This search targets an electron affinity of 3.57 eV (within 0.01 eV) for MoSe2 (single layer), varying the strain along the line at right angles to a shortest lattice vector under uniaxial stress. All runs use HSE06@PBE in GPAW. Structural relaxation was done separately, with PBE. Runs can be performed at -1.2, 0, +1.2 and +2.4 %, but not at any intermediate setting.

A first run at 0 % gives 3.50 eV.

This is too low, and one run does not show which way to go, so we try −1.2 %, which gives 3.42 eV.

The last two runs suggest, on a straight line, a setting of about +1.0 %. We use +1.2 % and get 3.57 eV.

The result falls within the tolerance, and no further runs are needed.